# Which of the crystals that contain cobalt had the elastic constant C33 we wanted

The search ran over 13 crystals that contain cobalt, looking for an elastic constant C33 of 226 GPa within 8 GPa. Candidates were calculated one after another with PET-OMat-S in UPET. Earlier calculations had already given us the volume per atom of all the candidates. They are listed here.

| candidate | structure | volume per atom (Å³) |
|---|---|---|
| CoPt | P4/mmm | 13.44 |
| NbCo6W | P4/mmm | 11.84 |
| FeCoNi2 | P-3m1 | 10.99 |
| LiFe3Co3Si4 | R3m | 11.56 |
| CoNi2PtSi2 | P3m1 | 11.80 |
| Mn2Fe3Co | P3m1 | 10.32 |
| TaCo2Rh | P4/mmm | 12.99 |
| Co9Mo | P-6m2 | 11.38 |
| CoCuAuSn | P3m1 | 17.47 |
| TiCoNi3Si10 | R3m | 13.85 |
| CaCo2O6 | P-31m | 11.52 |
| CoNiPd | I4mm | 12.43 |
| Al6Co3PtRu2 | P4/mmm | 12.84 |

Earlier work on crystals that contain cobalt had shown that a larger volume per atom mostly meant a lower elastic constant C33, so we chose accordingly. First up was CoNi2PtSi2. Its elastic constant C33 was 264 GPa. Since the result was above the target, we moved to a larger volume per atom and took Al6Co3PtRu2 (12.84 Å³), which gave 296 GPa. This time the rule of thumb failed. Al6Co3PtRu2 took us further from the target, so the volume per atom was not all that counted. We kept going. With the result above the target, we chose CoPt, which had a larger volume per atom at 13.44 Å³, and got 225 GPa. That result met the target, and we were done after three runs.